### Searching films that contain scandium for a given ionisation energy

Which of 9 films that contain scandium has an ionisation energy of 5.2 eV, to within 0.1 eV? We calculate the ionisation energy for one candidate at a time, using PBEsol in VASP 6.6.1. For each candidate, the band gap has been calculated before, and we gather these values in the table below.

| candidate | crystal structure | film | band gap (eV) |
|---|---|---|---|
| ScAl2InO6(10-10) | P-3m1 | 8.4 Å | 1.988 |
| Sc3InN4(110) | P4/mmm | 11.3 Å | 0.816 |
| YScAlN3(11-20) | P3m1 | 6.4 Å | 1.348 |
| YScN2(010) | C2/m | 6.6 Å | 0.879 |
| NaScZn4N4(100) | P2/m | 11.5 Å | 0.798 |
| Sc2AlN3(001) | I4/mmm | 6.5 Å | 0.639 |
| ScGaO3(100) | C2/m | 12.5 Å | 3.524 |
| ScAl2GaO6(10-10) | P-3m1 | 5.4 Å | 2.231 |
| ScTaO4(010) | P-1 | 15.3 Å | 2.528 |

Among films that contain scandium, earlier results show that a larger band gap mostly goes with a higher ionisation energy. This trend helps us decide which candidate to try next.

Beginning with YScAlN3(11-20), we find 3.4 eV.

The value lies below the target, so the next candidate should have a larger band gap. We take ScTaO4(010), with 2.528 eV, and obtain 3.7 eV.

That falls short, so we pick a candidate with a larger band gap, namely ScGaO3(100) (3.524 eV), which yields 6.5 eV.

We now check whether any candidate remains worth computing. The results collected so far, interpreted through the rule that guided the search, indicate that the wanted crystal has a band gap between 2.528 eV and 3.524 eV. Among the untried candidates there is none with a band gap in that range, so the search for 5.2 eV ends here after three runs. The closest value we reached was 6.5 eV, belonging to ScGaO3(100).